# Exercise: finding a wanted maximum zone-centre phonon frequency without LO shift among crystals with the Heusler structure

We are given 13 crystals with the Heusler structure. We look for one whose maximum zone-centre phonon frequency without LO shift equals 159.5 cm⁻¹ to within 7.0 cm⁻¹. Each candidate is calculated separately with PBEsol in SIESTA 5.4.2. The following table lists the mean atomic mass of each candidate, which is known beforehand.

| candidate | mean atomic mass (u) |
|---|---|
| AlCu2Ag | 65.49 |
| ZnNi2Pb | 97.49 |
| NiCu2Pb | 98.25 |
| Li2InSn | 61.85 |
| ScCdAg2 | 93.28 |
| AlNi2Ag | 63.06 |
| ScAuPb2 | 164.08 |
| LiGa2Pd | 63.20 |
| Li2MgPb | 61.35 |
| TiNbRu2 | 85.73 |
| MgInPd2 | 87.99 |
| MgCdAg2 | 88.11 |
| CdAg2Au | 131.28 |

For crystals with the Heusler structure, earlier results link the mean atomic mass to the maximum zone-centre phonon frequency without LO shift. A higher mean atomic mass mostly comes with a lower maximum zone-centre phonon frequency without LO shift. The search follows this trend.

First we take ScCdAg2. Its maximum zone-centre phonon frequency without LO shift is 220.0 cm⁻¹. The result exceeds the target. The next candidate should have a higher mean atomic mass. We take CdAg2Au, whose mean atomic mass is 131.28 u, and obtain 159.4 cm⁻¹. The value matches the target within the tolerance. This crystal is the one sought, found after two runs.